Our goal: tune the biaxial strain in the (001) plane until the volume per atom of CdS (rock salt) comes to 21.136 Å³, to within 0.060 Å³. Each run is a PBEsol calculation done in SIESTA. Keep in mind that runs are possible only at 0, +1.5, +3 and +4.5 %, and at no other setting.

A first run at +3 % gives 20.681 Å³. The value so far is too low. We know that stretching a crystal usually gives it more volume, so the next setting should be on the side this points to. That is +4.5 %, and it gives 21.117 Å³. That falls within the tolerance, so we are done.